Find the pressure that brings the volume per atom of Cu3N (Pm-3m) to 12.96 Å³ within 0.04 Å³. Calculations use LDA in the unnamed code. Restrict the search to -2, -1, 0, 0.9, 2.1, 4.5, 9, 15, 22.5 and 30 GPa, since these are the only settings at which runs can be carried out.

We start at 0 GPa and obtain 12.88 Å³. At present the value is too low. It is known that pressure lowers the volume per atom, so the search moves to -1 GPa. This gives 12.97 Å³. That lies within the tolerance, and the search is complete after two runs. Exactly 12.96 Å³ corresponds, by interpolation, to about -0.889 GPa.